Task: find the biaxial strain in the (001) plane at which the mean nearest-neighbour distance of AgMo (P4/mmm) reaches 2.610 Å, within 0.005 Å. Each trial is a PBEsol calculation in GPAW. Runs can only be set up at the following settings: -1.2, 0, +1.2 and +2.4 %.

The search begins at +2.4 %, which gives 2.706 Å. So far the result is too high, and it is known that stretching a crystal usually moves its atoms apart. The search therefore continues with +1.2 % and obtains 2.674 Å. Drawing a straight line through the last two results gives an estimate of about -1.2 %. We run at -1.2 %, the nearest available setting, and get 2.610 Å. That is close enough to 2.610 Å to lie within the tolerance, so the search stops after three runs.